The task is to find the biaxial strain in the (110) plane for which the minimum direct gap of AlP (zinc blende) equals 2.932 eV, allowing 0.050 eV. Runs are done with PBE in VASP 6.6.1. Calculations are limited to the settings -1.2, 0, +1.2 and +2.4 %.

The first calculation, at −1.2 %, comes out at 3.142 eV. An end setting was used first and its value is too high. Only one side is left to search, and +1.2 % comes next, with 2.842 eV. The last two runs, joined by a straight line, meet the target at roughly +0.5 %. Using 0 %, the nearest available, gives 3.094 eV. Neither 0 % nor +1.2 % is within tolerance, though the target (2.932 eV) lies between their results and the two are neighbouring settings. The closer of the two is +1.2 %, with 2.842 eV. By straight-line interpolation the target would be reached near +0.8 %.